For Na4SeS (P4/mmm), the biaxial strain in the (001) plane is sought at which the in-plane stress equals 1.081 GPa to within 0.100 GPa. The runs were made in VASP with PBEsol. Calculations can be carried out only at the following settings: -2, -1, +1 and +2 %.

A first run was made at -1 %, giving -0.580 GPa. With the value so far being too low, the search is moved towards +1 %, because more stretching needs more tensile stress. This run gives 0.562 GPa.

According to a straight line through the last two points, the target lies at about +1.9 %. A run at the nearest setting, +2 %, yielded 1.103 GPa. The result lies within the tolerance of the target, and no further runs are made. In total, three runs were required.